### Films that contain strontium: selection by ionisation energy

Among 11 films that contain strontium, a crystal with an ionisation energy of 3.94 eV, to within 0.10 eV, was sought. Candidates were calculated one after another with PBE, using SIESTA 5.4.2. The calculations used structures that had previously been relaxed with PBEsol.

The table below gives the band gap of every candidate, as known from previous calculations.

| candidate | crystal structure | film | band gap (eV) |
|---|---|---|---|
| SrMoSnO6(11-20) | P312 | 5.3 Å | 1.57 |
| SrAl2Si2(11-20) | P-3m1 | 8.4 Å | 0.43 |
| Sr2HfTiO6(100) | I4/m | 11.2 Å | 3.05 |
| Sr2LiReO6(100) | I4/m | 11.0 Å | 0.66 |
| SrIn2P2(11-20) | P6_3/mmc | 8.2 Å | 0.38 |
| BaSrHf2O6(100) | I-42m | 8.7 Å | 3.67 |
| SrTe(110) | rock salt | 9.4 Å | 2.06 |
| BaSrPI(11-20) | R3m | 9.2 Å | 1.58 |
| SrCaTi2O6(100) | I-42m | 10.8 Å | 2.62 |
| SrCaSi(010) | Pnma | 7.3 Å | 0.18 |
| Sr2ZrTiO6(100) | I4/m | 5.6 Å | 3.62 |

Earlier work on films that contain strontium had shown a general tendency for a larger band gap to accompany a higher ionisation energy, and the search followed this tendency.

The search began with SrCaSi(010), which gave an ionisation energy of 2.14 eV. As the value fell short of the target, the next candidate was BaSrPI(11-20), whose band gap was larger at 1.58 eV. The result was 2.66 eV. Being too low, the result led to the choice of SrCaTi2O6(100), a crystal with a larger band gap of 2.62 eV, which yielded 6.10 eV. A straight line through the last two results put the target at a band gap of about 1.97 eV. Of the candidates left, SrTe(110) came nearest, at 2.06 eV, and it gave 3.91 eV. With this result the search was complete, as the crystal met the target.